Which of 8 films with (010) faces has an electron affinity of 3.7 eV, within 0.1 eV? We calculate the electron affinity for one candidate at a time, with PBEsol+U in VASP 6.6.1. The crystal structures were relaxed beforehand with PBEsol. For each candidate, earlier calculations provide the band gap. The following table collects them.

| candidate | crystal structure | film | band gap (eV) |
|---|---|---|---|
| HfTiO4(010) | P2_1/m | 7.7 Å | 4.159 |
| Zn3SeS2(010) | Imm2 | 11.6 Å | 2.299 |
| MgCdSnO4(010) | – | 10 Å, Mg at the surface | 1.365 |
| SrFeCuO3(010) | Amm2 | 7.9 Å | 0.615 |
| ZnCdSnO4(010) | – | 10 Å, Zn at the surface | 1.105 |
| Li2TiO3(010) | Immm | 5.9 Å | 1.438 |
| Cd2SnO4(010) | – | 10 Å, Cd at the surface | 0.704 |
| CdGeSnO4(010) | – | 10 Å, Ge at the surface | 1.514 |

Earlier results for films with (010) faces show a pattern. Those with a larger band gap mostly have a smaller electron affinity. We use this to choose the next candidate.

1. First we calculate HfTiO4(010). Its electron affinity is 3.3 eV.
2. This lies below the target. So we move to a smaller band gap. Zn3SeS2(010) has 2.299 eV and gives 3.7 eV.

This crystal meets the target of 3.7 eV. The search ends after two runs.